**Tuning the mean nearest-neighbour distance of Co2NiMo2Si4 (P3m1) by adjusting the biaxial strain in the (0001) plane**

The target is a mean nearest-neighbour distance of 2.313 Å for Co2NiMo2Si4 (P3m1), to within 0.002 Å. Runs with PBEsol in VASP 6.6.1 at different values of the biaxial strain in the (0001) plane are used to locate it. The available settings for this search are -3, -1.5, 0, +1.5 and +3 %, so the answer has to be taken from these alone.

Starting at +3 %, we obtain 2.325 Å.

With the value too high, the choice of the next setting follows from the fact that stretching a crystal usually moves its atoms apart. Accordingly, +1.5 % is tried next, and it yields 2.322 Å.

Based on a linear estimate through the last two runs, the target should lie at about −3.0 %. At −3 %, the nearest available setting, the result is 2.286 Å.

A straight line through the last two runs reaches the target at about +0.4 %. The nearest available setting is 0 %, which gives 2.314 Å.

This is within the tolerance of the target, so the search ends here.

For reference, every run from the preceding steps is collected here in chronological order.

| strain (%) | mean nearest-neighbour distance (Å) |
|---|---|
| 3 | 2.325 |
| 1.5 | 2.322 |
| −3 | 2.286 |
| 0 | 2.314 |